RbCl (rock salt): setting the density by changing the pressure

For RbCl (rock salt), the pressure is changed until the density is 2.910 g/cm³, within 0.010 g/cm³. All runs are done with PET-OMat-S in UPET. Only the values 0, 0.5, 1 and 1.5 GPa can be sampled in the calculations.

At 0.5 GPa, the first run gives 2.760 g/cm³.

The value is too low at this point. We moved to 1.5 GPa, since pressure raises the density. The new value is 2.906 g/cm³. This is within the tolerance of the target. The search ends here.